## Which share of Se replaced by Te brings Pb2SeS (single layer) to the wanted band gap

At which share of Se replaced by Te does Pb2SeS (single layer) reach a band gap of 1.43 eV, within 0.03 eV? I worked this out with r2SCAN calculations in GPAW 26.7.0. For the setting itself, the options are limited to 0, 25, 50, 75 and 100 %.

I started at 50 %, which gave 1.57 eV. Too high, but with only one run I couldn't tell which way to move. A second run at 25 % gave 1.71 eV.

From a linear estimate through the last two runs, the target should be at about 75 %. At 75 %, the nearest available setting, the result was 1.49 eV. The last two runs, joined by a straight line, point to roughly 89 %. I used 100 %, the closest available, and it gave 1.34 eV. Neither of the adjacent settings 75 % and 100 % gets within the tolerance, although 1.43 eV lies between what they give. The best of them is 75 %, with 1.49 eV. By linear interpolation the target would be reached at about 85 %, which is not one of the available settings.